This search looks for a crystal with a shear modulus of 27.1 GPa, within 4.0 GPa, among 15 crystals of space group R-3m. Each candidate in turn gets a PBEsol calculation in VASP. From earlier calculations, the mean nearest-neighbour distance of every candidate is already known:

```
candidate	mean nearest-neighbour distance (Å)
AgBiTe2	3.00
Nb2AlN	2.35
ZnGeN2	2.08
Zn2Al3InO8	1.95
Zr2NbB6	2.03
Hf2Al3Ir	2.72
Lu2C	2.38
K4SeS	3.20
LiPt2S3	2.42
ZrNiSi4	2.37
Si3Sn	2.44
ScTlSe2	2.83
LiYTe2	3.00
Li3In2	2.82
NiO	2.06
```

Earlier results for crystals of space group R-3m show that those with a larger mean nearest-neighbour distance mostly have a lower shear modulus. This guides the choice of the next candidate.

For the first candidate, Si3Sn, the calculation yields a shear modulus of 44.1 GPa. This is too high, so the next candidate has a larger mean nearest-neighbour distance: Hf2Al3Ir, at 2.72 Å. It gives 100.0 GPa. The value for Hf2Al3Ir departs from the target instead of approaching it, so the mean nearest-neighbour distance alone does not guide the search reliably. Further candidates follow. Since the value is too high, the next choice is K4SeS, with a larger mean nearest-neighbour distance of 3.20 Å. The calculation returns 9.3 GPa. The result lies below the target. We move to a smaller mean nearest-neighbour distance and take AgBiTe2 (3.00 Å), which yields 20.5 GPa. Joining the last two results by a straight line gives a mean nearest-neighbour distance of roughly 2.88 Å. We take ScTlSe2 (2.83 Å), the nearest candidate left, and obtain 28.9 GPa. This crystal matches the target of 27.1 GPa, so no further candidate is needed.